Here the question is which of 12 films that contain nitrogen reaches a minimum direct gap of 2.05 eV within 0.07 eV, answered by calculating one candidate at a time with PBE in GPAW 26.7.0.

Listed below is the mean nearest-neighbour distance for each candidate, as known from earlier calculations.

| candidate | crystal structure | film | mean nearest-neighbour distance (Å) |
|---|---|---|---|
| NbNO(110) | I4_1md | 8.4 Å | 1.876 |
| CaHfPN(11-20) | R3m | 3.5 Å | 2.235 |
| Sr2NF(11-20) | R-3m | 3.8 Å | 2.357 |
| NaGeN(11-20) | P6_3mc | 7.8 Å | 2.086 |
| YScInN3(110) | – | 10 Å, Y at the surface | 2.252 |
| Ge2SnN4(010) | P2_1/m | 8.1 Å | 1.864 |
| GeSnN2(010) | Ima2 | 7.8 Å | 1.930 |
| Si3N4(0001) | P6_3/m | 5.9 Å | 1.676 |
| AlN(110) | zinc blende | 4.7 Å | 1.836 |
| AlB2N3(010) | Cm | 5.3 Å | 1.527 |
| InN(110) | zinc blende | 7.1 Å | 2.124 |
| B2PN(11-20) | R3m | 7.3 Å | 1.636 |

The choice of candidates was guided by earlier results for films that contain nitrogen, in which those with a larger mean nearest-neighbour distance mostly show a smaller minimum direct gap.

For YScInN3(110), the first candidate, the result is 0.74 eV. Below target. Next is AlN(110), chosen for its smaller mean nearest-neighbour distance (1.836 Å), with the result 2.10 eV. Hence this crystal is the one being looked for, and no further candidates need to be examined.